# Matching a desired density within a set of crystals of two elements

Which of 10 crystals of two elements has a density of 7.2 g/cm³, within 0.3 g/cm³? We answer this by calculating candidates one by one with PET-MAD-S 1.6 in UPET 0.3.1. Below we list the mean atomic mass of all candidates, which is already known.

```
candidate,mean atomic mass (u)
Si2Sn (P3m1),58.3
LiBr (rock salt),43.4
GaPb (CsCl type),138.5
In2O3 (Pbca),55.5
Zn3Sb2 (Pn-3m),87.9
Hf2Pd (antifluorite),154.5
NaAu2 (cubic Laves),139.0
LuN (rock salt),94.5
Sn3C5 (P-43m),52.0
Nb2C (CdI2 type),65.9
```

Since earlier results for crystals of two elements show that a higher mean atomic mass mostly goes with a higher density, this trend serves as a guide in the search.

1. The search opens with Hf2Pd, whose density is 11.7 g/cm³.
2. Being above the target, this points to a lower mean atomic mass, so we try LuN at 94.5 u. It yields 12.0 g/cm³.
3. Here the rule of thumb fails: LuN lies further from the target, which shows that the mean atomic mass is not the only factor. Being above the target, this points to a lower mean atomic mass, so we try Sn3C5 at 52.0 u. It yields 6.7 g/cm³.
4. From a linear estimate based on the last two candidates, a mean atomic mass of about 56.0 u should meet the target. The nearest remaining crystal is In2O3, with 55.5 u, and its result is 7.4 g/cm³.

This is the crystal we wanted, and the search ended after four runs.